The goal is to find the share of Na replaced by Cu at which the formation energy for Na3CaYS4 (P-43m) comes to -1.419 eV/atom, within 0.030 eV/atom. I ran r2SCAN calculations in GPAW at several settings. For reference, the setup only allows runs at 0, 33.3, 66.7 and 100 %.

I started at 0 % and got -1.590 eV/atom. Since the first run used an extreme setting and its value was too low, the search can only move one way from there. The next run, with 33.3 %, gave -1.413 eV/atom. That's within the tolerance, so the search is done. For exactly -1.419 eV/atom, interpolation between runs gives a setting of about 32.2 %.